# Locating a crystal of specified effective electron mass among crystals that contain nitrogen

Among 13 crystals that contain nitrogen, one is sought whose effective electron mass lies within 0.009 mₑ of 0.198 mₑ. The effective electron mass is obtained candidate by candidate from PBEsol+D3 calculations in GPAW 26.7.0. The crystal structures had previously been relaxed with PBE. The table below lists the band gap for each candidate, taken from earlier calculations.

| candidate | structure | band gap (eV) |
|---|---|---|
| Si3Ge3N8 | Imm2 | 1.999 |
| BaZnNF | P4/nmm | 1.470 |
| Zn2SiGeN4 | Pc | 2.424 |
| Ge2SnN4 | Cc | 0.566 |
| AlGaInN3 | Cm | 1.170 |
| MgZn3Si2Ge2N8 | P1 | 2.687 |
| SiGe4SnN8 | P1 | 1.288 |
| Mg2SiGeN4 | Pc | 3.162 |
| Al2Ga2P3N | Pm | 0.989 |
| Al2Ga2P3N | Cm | 0.929 |
| Mg3ZnSi2Ge2N8 | P1 | 2.892 |
| Al2InN3 | P-3m1 | 2.283 |
| AlIn2N3 | I-4m2 | 0.362 |

The choice is guided by earlier results for crystals that contain nitrogen, in which a larger band gap is mostly accompanied by a larger effective electron mass.

The search begins with Mg3ZnSi2Ge2N8, which gives 0.268 mₑ.

The result exceeds the target. The next candidate is therefore Al2InN3, whose band gap is smaller at 2.283 eV, and it yields 0.353 mₑ.

The result for Al2InN3 moved away from the target, against the rule of thumb, so the band gap evidently does not decide the matter alone. With the result above the target, Ge2SnN4 follows, having a band gap of 0.566 eV, which is smaller. Its result is 0.127 mₑ.

A straight line through the last two results puts the target at a band gap of about 1.105 eV. Of the candidates left, AlGaInN3 comes nearest (1.170 eV), and it gives 0.151 mₑ.

The value lies below the target, so BaZnNF, whose band gap of 1.470 eV is larger, is calculated next, giving 0.292 mₑ.

The straight line through the two most recent results meets the target at a band gap of about 1.270 eV. Nearest of the rest is SiGe4SnN8, at 1.288 eV, with a result of 0.198 mₑ.

As the value meets the target of 0.198 mₑ within the tolerance, the search ends with this crystal.